## Which biaxial strain in the (0001) plane gives Se (P3_121) the wanted mean nearest-neighbour distance

Question: at which biaxial strain in the (0001) plane does the mean nearest-neighbour distance of Se (P3_121) reach 2.433 Å, within 0.001 Å? Answered by calculations with PBE+D3(BJ) in Quantum ESPRESSO. Only the following settings are open for runs: -2, -1, 0, +1 and +2 %.

Run 1, at 0 %, gives 2.442 Å. With the value too high and only one run so far, the next run is at +1 %. It gives 2.437 Å. A linear estimate gives about +1.8 %. Run at +2 %, nearest possible: 2.433 Å. That meets the target: at +2 %, 2.433 Å, after three runs.